Identifying a crystal with the required elastic constant C44 from among crystals with the cubic perovskite structure

The task is to find which of 14 crystals with the cubic perovskite structure has an elastic constant C44 of 44.8 GPa, to within 4.0 GPa. The elastic constant C44 is calculated for one candidate at a time with PBEsol in the unnamed plane-wave code. Previous calculations provide the formation energy for each candidate, as follows.

\begin{tabular}{lr}
\hline
candidate & formation energy (eV/atom) \\
\hline
ZrCdO3 & -2.1505 \\
BaZrO3 & -3.3806 \\
CaTiO3 & -3.1844 \\
ZnTlF3 & -2.0746 \\
CsZnF3 & -2.4973 \\
CsSnI3 & -1.1121 \\
KZnF3 & -2.5567 \\
SrTiO3 & -3.2574 \\
CsPbI3 & -1.1601 \\
TiBiO3 & -2.0638 \\
CaNiCl3 & -1.2628 \\
YAlO3 & -3.2960 \\
TiGeO3 & -2.0653 \\
RbZnF3 & -2.5426 \\
\hline
\end{tabular}

The selection draws on earlier results for crystals with the cubic perovskite structure, in which a higher formation energy has mostly been accompanied by a lower elastic constant C44. We began with ZrCdO3, which gives 38.6 GPa. Next comes CsZnF3, chosen for its lower formation energy of -2.4973 eV/atom because the last result was too low, and it yields 43.2 GPa. The target is met by CsZnF3, at 43.2 GPa. The search took two runs.